For WSe2 (single layer), we seek the share of Se replaced by S giving a maximum zone-centre vibration frequency of 413 cm⁻¹, with a tolerance of 6 cm⁻¹, from LDA calculations carried out in VASP. Calculations are available only at 0, 33.3, 50, 83.3 and 100 %.

A first run at 100 % returns 442 cm⁻¹. At the extreme setting the first result was too high, which leaves settings on one side only. The next run, at 50 %, gave 416 cm⁻¹. This result lies within the tolerance, which ends the search after two runs.